Screening crystals that contain magnesium for a target formation energy

The search covers 9 crystals that contain magnesium, and ends when a candidate with a formation energy of −2.232 eV/atom, within 0.080 eV/atom, is found. Each PBEsol+D3(BJ) calculation is done in VASP 6.6.1.

Each candidate's volume per atom is already known from earlier work and is given in the table below.

| candidate | volume per atom (Å³) |
|---|---|
| Mg3ZnGe2O8 (R-3m) | 10.081 |
| MgCdHgTe3 (P3m1) | 32.824 |
| MgAl2H8 (P-3m1) | 11.534 |
| Mg2Ge (antifluorite) | 20.724 |
| Mg3ZnSn2O8 (R-3m) | 11.159 |
| MgCdHgSe3 (P3m1) | 26.918 |
| MgIn4CdO8 (F-43m) | 13.179 |
| Mg3ZnSi2O8 (R-3m) | 9.316 |
| Mg2SbN3 (Cmc2_1) | 13.233 |

For crystals that contain magnesium, previous results suggest that the formation energy is mostly higher when the volume per atom is larger, and the candidates are chosen with this in mind.

The first candidate is MgCdHgTe3, with a formation energy of −0.355 eV/atom. As the result is too high, the search moves to a smaller volume per atom, choosing Mg2SbN3 (13.233 Å³). This gives −0.560 eV/atom. Too high, so Mg3ZnSi2O8 is chosen next for its smaller volume per atom of 9.316 Å³. Its result is −2.742 eV/atom. The last two results, joined by a straight line, reach the target at a volume per atom of approximately 10.232 Å³. The next candidate is therefore Mg3ZnGe2O8 (10.081 Å³), giving −2.278 eV/atom. That matches the target of −2.232 eV/atom, and the search stops after four runs.